Using LDA in SIESTA, I look for the strain along [001] under uniaxial stress at which Y2AlGa2InN6 (P1) reaches a band gap of 2.470 eV, within 0.004 eV. I can run calculations only at the following settings: -1.5, -0.75, 0, +0.75 and +1.5 %.

At 0 %, the result is 2.444 eV. That is too low, and one run does not show which way to go, so I try -1.5 %. It gives 2.481 eV. A linear estimate from the two latest runs gives about -1.05 %. The closest setting I can use is -0.75 %. It gives 2.463 eV. The search ends without a match. Results for -1.5 % and -0.75 %, adjacent settings, fall on either side of 2.470 eV, and both are outside the tolerance. -0.75 % comes closest at 2.463 eV. Interpolating linearly between them, I estimate the target setting at about -1.04 %.